# Finding the pressure that gives Si4Ge2SnC3 (R3m) a set change in volume per atom

For Si4Ge2SnC3 (R3m), we search for the pressure that brings the change in volume per atom to -4.6 %. A result within 0.2 % counts as a match. The method is WC, and the program is SIESTA. Only the following settings are possible for the runs: 2, 4, 6 and 8 GPa.

The first run is at 8 GPa. It gives -5.9 %.

The search started at one end of the range, and the result was too low. That leaves only the settings on one side. I chose 6 GPa for the next run. The result was -4.6 %. So the target of -4.6 % is met within the tolerance. It took two runs.